The aim here is to find the biaxial strain in the (001) plane at which TiAlCoCu (P4mm) attains a mean nearest-neighbour distance of 2.5060 Å, to within 0.0009 Å. The mean nearest-neighbour distance is computed with PBEsol in VASP 6.6.1. It should be kept in mind that the calculations were restricted to -0.8, 0, +0.8 and +1.6 %.

The search opens with a run at 0 %, which gives 2.4948 Å. The current value is too low, and the physics offers a clear guide here: stretching a crystal usually moves its atoms apart. Following this, the search turns to +0.8 %, where the value is 2.5006 Å. From a linear estimate based on the last two runs, the target should lie near +1.54 %. A run at the nearest available setting, +1.6 %, gives 2.5065 Å. The value falls within the tolerance, and the search stops here, having used three runs.

For reference, all of these runs are collected in the following table in the order they were made.

| strain (%) | mean nearest-neighbour distance (Å) |
|---|---|
| 0 | 2.4948 |
| 0.8 | 2.5006 |
| 1.6 | 2.5065 |